### Pressure as a control on the lattice parameter b of ZrHfCo4Si4 (Cmmm)

We ask at which pressure the lattice parameter b of ZrHfCo4Si4 (Cmmm) reaches 9.576 Å, within 0.007 Å, and answer this with calculations using PBE in VASP. Only the settings 0, 2.5, 5 and 10 GPa enter the calculations, so the answer must come from among them.

Starting at 0 GPa, we find 9.636 Å. The current result is too high, and pressure usually shortens the lattice parameters. The next run therefore uses 2.5 GPa and yields 9.598 Å. Drawing a straight line through the two latest results puts the target near 3.9 GPa. At 5 GPa, the closest setting on offer, the result is 9.561 Å. The target of 9.576 Å falls between the results for 2.5 GPa and 5 GPa, and no setting lies between these two. Neither result is within the tolerance. The best available choice is 5 GPa, with 9.561 Å, while a straight line between the two results reaches the target at about 4.0 GPa.